Finding the thickness of a film with (11-20) faces that gives MgSiN2 (P3m1) a chosen ionisation energy

This section asks what thickness of a film with (11-20) faces brings the ionisation energy of MgSiN2 (P3m1) to 5.170 eV. A tolerance of 0.020 eV applies, and the calculations use r2SCAN in VASP. The crystal structures were relaxed beforehand with PBE. The accessible settings are limited to 4.7, 6.2, 7.8 and 9.3 Å.

Starting at 7.8 Å, the calculation returns 4.985 eV. The target lies above this value. A second run at 9.3 Å is needed to see which way the value moves. It returns 4.890 eV. Since the last step went the wrong way, 6.2 Å is tried instead. It gives 5.165 eV. The target of 5.170 eV is thus met within the tolerance. The search ends after three runs.